# A crystal among crystals of four elements with the target elastic constant C13

The question was which of these 11 crystals of four elements reaches an elastic constant C13 of 29.00 GPa, give or take 0.60 GPa. I worked through them one by one with optB88-vdW in SIESTA.

From earlier calculations, the formation energy of each candidate is already known:

| candidate | structure | formation energy (eV/atom) |
|---|---|---|
| K2SrSb2O7 | I4/mmm | -1.986 |
| GaBAsP | R3m | -0.137 |
| Mg2InAgSe4 | I-42m | -0.872 |
| Li5AgSO2 | P4/mmm | -1.599 |
| CdPbPF | P4/nmm | -0.955 |
| Ca2H2BrCl | P4mm | -1.802 |
| Li2PbAsN | P4/mmm | -0.207 |
| CaCdPF | P4/nmm | -1.956 |
| Zn6Te2Se3S | P3m1 | -0.624 |
| ZnBeTeSe | P3m1 | -0.500 |
| Ga3InSe2S2 | P3m1 | -0.671 |

I chose with one rule in mind: for crystals of four elements, earlier results show the formation energy and the elastic constant C13 mostly move in opposite directions, so a higher formation energy points to a lower elastic constant C13.

For Li5AgSO2, my first calculation, I got 35.82 GPa.

The result exceeded the target, and a candidate with a higher formation energy was chosen, CdPbPF at -0.955 eV/atom. This gave 40.82 GPa.

With CdPbPF I ended up further from the target, which the rule of thumb didn't predict. Other factors besides formation energy must matter. I kept going. Since the result is too high, Li2PbAsN is chosen next for its higher formation energy of -0.207 eV/atom, and it gives 25.04 GPa.

A straight line through the last two results puts the target at a formation energy of about -0.395 eV/atom. Of the crystals left, ZnBeTeSe comes nearest (-0.500 eV/atom), and it gave 28.73 GPa.

So this is the crystal I was looking for, and I stopped after four runs.